## Finding the strain along [100] under uniaxial stress that gives AlGaInN3 (Cm) the wanted volume per atom

This memo records a search for the strain along [100] under uniaxial stress at which AlGaInN3 (Cm) reaches a volume per atom of 12.853 Å³, give or take 0.009 Å³. All runs use SevenNet-0 in SevenNet 0.13.0. My runs are limited to 0, +1, +2 and +3 %.

Starting point: 0 %, with a result of 12.681 Å³.
The value so far is too low. Since stretching a crystal usually gives it more volume, I moved to +2 %, which gave 12.796 Å³.
From the last two runs, a linear estimate points to about +3.0 %, so I chose +3 % as the nearest available setting. It gives 12.853 Å³.
This is close enough to the target of 12.853 Å³, and the search ends after three runs.

All runs from the steps above appear below in chronological order.

```
strain (%)  volume per atom (Å³)
0                         12.681
2                         12.796
3                         12.853
```